The mean nearest-neighbour distance of MoSiGe (I4mm) depends on the thickness of a film with (100) faces. Runs with PBE in GPAW are used to find where it comes to 2.5965 Å, within 0.0020 Å. Runs can only be done at 4.9, 6.6, 8.2 and 9.8 Å. Nothing in between is available.

Starting at 6.6 Å, the calculation returns 2.5786 Å.

This is too low, and a single run does not show which way to go. A second run at 8.2 Å gives 2.5976 Å.

This meets the tolerance, which ends the search after two runs.